Which pressure gives W3MoSi8 (C2/m) the wanted volume per atom

The aim is to find the pressure at which the volume per atom of W3MoSi8 (C2/m) comes to 13.234 Å³, within 0.020 Å³, using PBEsol calculations in VASP 6.6.1. The accessible settings are limited to 0, 2, 4 and 8 GPa, and no intermediate values can be run.

The first run, at 8 GPa, gives 12.930 Å³. So far the result is too low, and pressure lowers the volume per atom. This points to 2 GPa as the next setting, which yields 13.244 Å³.

This is within the tolerance of the target, and the search ends. An interpolation between the runs places exactly 13.234 Å³ at about 2.19 GPa.